The goal is a band gap of 4.7 eV, within 0.1 eV. We test 10 crystals of space group I-4m2 one by one, using HSE06 in VASP 6.6.1. Before these calculations, all structures had been relaxed with PBEsol.

For each candidate, the known mean atomic mass is given below.

```
candidate  mean atomic mass (u)
Ga2InSbP2                  73.0
AlIn2P3                    58.3
Ga3SbN2                    59.8
Ga4InN5                    46.4
AlIn2As3                   80.2
Al2InAsP2                  50.9
TiSnO4                     38.4
TaAlO4                     45.3
AlIn2Sb3                  103.7
ZrSi2SnO8                  32.8
```

In earlier results for crystals of space group I-4m2, a smaller band gap mostly comes with a higher mean atomic mass. Candidates are chosen with this in mind.

A first calculation, for TaAlO4, gives 3.7 eV.

Since this is too low, a crystal with a lower mean atomic mass is taken next: ZrSi2SnO8, with a mean atomic mass of 32.8 u, which gives 4.7 eV.

It meets the target within the tolerance. The search ends after two runs.